On the biaxial strain in the (001) plane required for a given in-plane stress of ZnCu2GeTe4 (I-4)

For ZnCu2GeTe4 (I-4), the biaxial strain in the (001) plane is sought at which the in-plane stress comes to -1.3 GPa, within 0.1 GPa. Each run is a calculation with LDA in CP2K. The set of settings at which calculations were possible is limited to -1.6, -0.8, +0.8 and +1.6 %.

The first calculation, at +0.8 %, gives 0.6 GPa. Given that the present result is too high, and given that more stretching needs more tensile stress, the appropriate next setting is -0.8 %. It gives -0.6 GPa. A straight line through the last two results reaches the target at about -1.73 %. The nearest available setting is -1.6 %, which gives -1.3 GPa. The target is thus reached within the tolerance, and the search ends here.